For Ag (fcc), I searched for the share of Ag replaced by Au that gives a bulk modulus of 145.88 GPa within 2.00 GPa, using PET-OMAD-S in UPET 0.3.1. There are no runs outside 0, 25, 50, 75 and 100 %, so intermediate settings cannot be checked.

I began at 25 % and got 122.78 GPa. The value is below target. To find the direction, a second run at 50 % gives 134.55 GPa. A straight line through the last two runs hits the target at about 74 %. The nearest available setting is 75 %, which gives 145.24 GPa. That is close enough to 145.88 GPa to be within the tolerance, so no further runs are needed.